A crystal with the wanted minimum direct gap among crystals of space group Pmm2 that contain oxygen

The target was a minimum direct gap of 2.108 eV, within 0.030 eV. The candidates were 8 crystals of space group Pmm2 that contain oxygen. I calculated one at a time, with vdW-DF-cx in SIESTA 5.4.2. I didn't relax the structures with the method used here. They had been relaxed with PBEsol beforehand. Here are the candidates with their known mean atomic masses:

| candidate | mean atomic mass (u) |
|---|---|
| KLaTi2O6 | 37 |
| BaHf2PbO6 | 80 |
| Sr2ZrHfO6 | 54 |
| BaSrZr2O6 | 50 |
| KLaHf2O6 | 63 |
| KLaZr2O6 | 46 |
| Ba2SrZr3O9 | 52 |
| Sr2ZrTiO6 | 41 |

Earlier results help here. For crystals of space group Pmm2 that contain oxygen, those with a higher mean atomic mass mostly show a larger minimum direct gap. So the mean atomic mass guides the search.

The first run was for BaHf2PbO6. It gave a minimum direct gap of 3.677 eV.

That is too high, so I picked a crystal with a lower mean atomic mass: KLaZr2O6, at 46 u. It gave 3.426 eV.

The value was too high, so the next candidate needed a lower mean atomic mass. KLaTi2O6 has 37 u. Its result was 2.128 eV.

That matches 2.108 eV within the tolerance. This is the one. It took three runs.